At what share of W replaced by Mo does WO3 (ReO3 type) attain a volume per atom of 13.63 Å³, to within 0.01 Å³? Calculations with PBEsol in the unnamed plane-wave code are used to answer this. Calculations are available only at the following settings: 0, 33.3, 66.7 and 100 %.

The initial setting is 100 %. This gives 13.59 Å³. The first run used the extreme setting, and the value it gave is too low. Only settings on one side of the range remain, so 66.7 % is tried next. It gives 13.63 Å³. With this result inside the tolerance, the search is complete after two runs.